To pin down the biaxial strain in the (001) plane at which HfTiO4 (I-4m2) had a band gap of 2.27 eV, within 0.01 eV, a series of RPBE runs was made in Quantum ESPRESSO 7.5. The structures used here had first been relaxed with LDA. Only a fixed set of settings was available for the simulations: 0, +0.8, +1.6 and +2.4 %.

A first calculation at 0 % yielded 2.41 eV. An extreme setting opened the search and produced a value above the target. The next step therefore went the only way left, to +0.8 %, where the result was 2.33 eV.

According to a linear estimate from the last two points, the target lay at about +1.40 %. The run at +1.6 %, the nearest setting, gave 2.27 eV. With that, the target of 2.27 eV was met, and the search stopped.